At which biaxial strain in the (001) plane does Hf4N3 (I4/mmm) have an in-plane stress of -2.4 GPa, within 0.5 GPa? To be answered by r2SCAN calculations in the unnamed code. Runs are available only at -1, -0.5, +0.5 and +1 %.

Run 1, at +0.5 %: 2.4 GPa. The result is too high, and more stretching needs more tensile stress. That points to -1 %, which was run next and gives -5.1 GPa. Estimate by straight line: -0.46 %. Next run at -0.5 %: -2.5 GPa. That meets the tolerance. No further runs needed.